Which pressure gives Ba2LaTaO6 (R-3) a density of 7.255 g/cm³, within 0.040 g/cm³? Runs with PBE in VASP settle the question. Calculations are available only at the following settings: 0, 4, 8 and 16 GPa.

At 4 GPa, the first run yields 7.135 g/cm³. Because pressure raises the density and the value so far is too low, 16 GPa is the setting to try next. It gives 7.692 g/cm³. The last two runs, joined by a straight line, meet the target at about 6.6 GPa. The run at 8 GPa, the nearest available, gives 7.334 g/cm³. Between the adjacent settings 4 GPa and 8 GPa the result passes through 7.255 g/cm³, but neither setting gives a value within the tolerance. The best available choice is 8 GPa, at 7.334 g/cm³. The target would be reached at about 6.4 GPa on a straight line between the two results.